Crystals of two elements: locating a crystal with a chosen electronic permittivity

This search covers 16 crystals of two elements. We seek an electronic permittivity of 2.27 within 0.20. Each candidate is calculated in turn with PBEsol in ABINIT.

Known values of band gap from earlier calculations:

| candidate | structure | band gap (eV) |
|---|---|---|
| Rb2S | antifluorite | 1.997 |
| AlP | zinc blende | 1.445 |
| CaO | rock salt | 3.549 |
| LiH | rock salt | 2.736 |
| AlN | rock salt | 4.575 |
| CaSe | rock salt | 1.879 |
| KBr | CsCl type | 3.963 |
| CsCl | rock salt | 4.891 |
| CsBr | rock salt | 4.296 |
| BP | zinc blende | 1.123 |
| LiBr | rock salt | 4.982 |
| CaF2 | fluorite | 7.237 |
| SiC | zinc blende | 1.238 |
| AlN | NiAs type | 4.787 |
| RbCl | rock salt | 4.896 |
| BN | wurtzite | 5.017 |

Earlier results for crystals of two elements show that a larger band gap mostly goes with a lower electronic permittivity. This guides the choice.

For AlP, the first candidate, the electronic permittivity is 8.30. This is too high, so a crystal with a larger band gap is next: BN, with 5.017 eV. It gives 4.58. A straight line gives about 7.235 eV for the band gap. Among the remaining crystals, CaF2 (7.237 eV) is nearest. The result is 2.32. The result is close enough to 2.27, so this is the crystal looked for.